Mean nearest-neighbour distance of C (diamond) as a function of strain along [110] under uniaxial stress

At which strain along [110] under uniaxial stress does the mean nearest-neighbour distance of C (diamond) come to 1.535 Å, within 0.001 Å? Calculations with PBEsol in the unnamed plane-wave code are used to answer this. No runs can be made at settings other than -1.5, -1, -0.5 and 0 %.

The first run, at 0 %, gives 1.539 Å. So far the result is too high. It is known that stretching a crystal usually moves its atoms apart. This points to −0.5 % as the next setting, and it gives 1.534 Å. With this result the target of 1.535 Å is met within the tolerance, after two runs in total.